# Tuning AlNiCu2 (P2/m) to a wanted mean nearest-neighbour distance by varying the biaxial strain in the (001) plane

At what biaxial strain in the (001) plane does AlNiCu2 (P2/m) reach a mean nearest-neighbour distance of 2.508 Å, to within 0.002 Å? Calculations with PBE in Quantum ESPRESSO 7.5 can settle this. You can't pick an arbitrary value here. Runs are possible only at -1, -0.5, 0, +0.5 and +1 %.

The run at +0.5 % is the starting point, and it yields 2.529 Å. The value so far is too high. Since stretching a crystal usually moves its atoms apart, the next setting to try is 0 %, and that gives 2.515 Å. Moving on in the same direction, to -0.5 %, gives 2.504 Å. Between -0.5 % and 0 % the result passes through 2.508 Å, yet both land outside the tolerance. There is no setting in between to try. Of the two, -0.5 % comes closer, giving 2.504 Å. Interpolating linearly, the target would be reached at roughly -0.32 %.

All of the runs discussed so far, in the sequence they were performed:

```json
[
  {"strain (%)": 0.5, "mean nearest-neighbour distance (Å)": 2.529},
  {"strain (%)": 0, "mean nearest-neighbour distance (Å)": 2.515},
  {"strain (%)": -0.5, "mean nearest-neighbour distance (Å)": 2.504}
]
```